At which biaxial strain in the (10-10) plane does the density of InN (wurtzite) reach 6.63 g/cm³, within 0.01 g/cm³? Calculations with PBE in CP2K answer this. The runs are limited to -3, -2, -1 and 0 %.

We start at -3 %. The result is 6.79 g/cm³.
The value so far is too high. We know that stretching a crystal usually lowers its density. This points to -2 % as the next setting. It gives 6.71 g/cm³.
A linear estimate from the last two runs points to about -1.0 %. We run at -1 %, the closest setting available. The result is 6.63 g/cm³.
The result lies within the tolerance. No further runs are needed.